## Finding the pressure that gives Ba2TiPbO6 (P4/mmm) the lattice parameter c we want

At which pressure does Ba2TiPbO6 (P4/mmm) reach a lattice parameter c of 8.0955 Å, within 0.0100 Å? We answer that by running r2SCAN calculations in the unnamed code. The runs are limited to 0, 5, 10 and 15 GPa, with nothing in between.

We start at 0 GPa and get 8.2614 Å. The value so far is too high, and we know that pressure usually shortens the lattice parameters. That points us to 5 GPa, which gives 8.1737 Å. If you draw a straight line through the last two points, it reaches the target near 9.5 GPa. So we go to 10 GPa, the closest available, and get 8.0992 Å. That's within the tolerance of the target, so we can stop here.

Putting all of those runs in one place, in order, gives the following table.

| pressure (GPa) | c (Å) |
|---|---|
| 0 | 8.2614 |
| 5 | 8.1737 |
| 10 | 8.0992 |